# The mean nearest-neighbour distance of crystals that contain boron and the search for a target value

Here 12 crystals that contain boron are screened for a mean nearest-neighbour distance of 1.9291 Å, within 0.0200 Å. The mean nearest-neighbour distance of each candidate is computed separately with GFN1-xTB in tblite. The candidates and their known mean atomic masses are listed below.

```
candidate      structure  mean atomic mass (u)
GaB7P8              Pmm2                 24.57
B3P2N               Cmcm                 18.06
GaB4As2N3            R3m                 30.48
B4BiP3              Amm2                 43.14
AlB5As2P4           P3m1                 29.56
B12BiSb2As3P6         Pm                 41.37
B5PN4                R3m                 14.11
B2PN              Pmn2_1                 16.65
AlB5As2N4           P3m1                 23.91
Ga3BAs4            P-43m                 64.96
AlB5P6              Amm2                 22.24
B6AsN5              Amm2                 17.48
```

Earlier results for crystals that contain boron show that those with a higher mean atomic mass mostly have a larger mean nearest-neighbour distance. This guides the choice of candidates.

The search starts with AlB5P6, which gives 1.9076 Å. Since the result is too low, AlB5As2N4 is chosen next for its higher mean atomic mass of 23.91 u. It yields 1.7505 Å. Contrary to expectation, AlB5As2N4 lies further from the target. This shows that the mean atomic mass alone does not decide the outcome. A result that is too low calls for a higher mean atomic mass. The candidate AlB5As2P4 has 29.56 u. It yields 1.9662 Å. The result is above the target. The next candidate, GaB7P8, has a lower mean atomic mass of 24.57 u and gives 1.9191 Å. This crystal is therefore the one that was sought.